Calculations with optB88-vdW in CP2K are run on one candidate at a time to find which of 14 crystals that contain aluminium has a minimum direct gap of 0.45 eV, within 0.10 eV. The geometries used were relaxed with PBE in advance.

The candidates are listed below with their mean atomic mass, which is already known.

<table>
<tr><th>candidate</th><th>mean atomic mass (u)</th></tr>
<tr><td>Al2Ga3InN6 (Cm)</td><td>38.5</td></tr>
<tr><td>AlB4Sb5 (Imm2)</td><td>67.9</td></tr>
<tr><td>Sc2AlGaN4 (Pmm2)</td><td>30.3</td></tr>
<tr><td>Al2GaBN4 (Pm)</td><td>23.8</td></tr>
<tr><td>HfAlN2F (P-6m2)</td><td>50.5</td></tr>
<tr><td>AlGa4As5 (R3m)</td><td>68.0</td></tr>
<tr><td>InAlN2 (R3m)</td><td>42.5</td></tr>
<tr><td>LuAlHgC2 (P-4m2)</td><td>85.3</td></tr>
<tr><td>Al2InBN4 (Pm)</td><td>29.5</td></tr>
<tr><td>YSc2Al2N5 (R-3m)</td><td>30.3</td></tr>
<tr><td>AlPO4 (P3_121)</td><td>20.3</td></tr>
<tr><td>Sc4AlInN6 (Pmmn)</td><td>33.8</td></tr>
<tr><td>LaScAlBiO6 (R3)</td><td>51.6</td></tr>
<tr><td>Al4GaBN6 (P3m1)</td><td>22.7</td></tr>
</table>

For crystals that contain aluminium, earlier data link a higher mean atomic mass to a smaller minimum direct gap in most cases, and this steers the selection.

1. Candidate one is Al4GaBN6: 3.50 eV.
2. That is too high. The next candidate has a higher mean atomic mass: AlB4Sb5 (67.9 u), which gives 0.29 eV.
3. Too low, so the search moves to a lower mean atomic mass and takes LaScAlBiO6, with 51.6 u. The result is 2.64 eV.

Search closed without a match. On the results so far and the rule guiding the search, the wanted crystal should have a mean atomic mass between 51.6 u and 67.9 u, but none of the untried candidates falls within that range. The nearest result was that of AlB4Sb5, at 0.29 eV.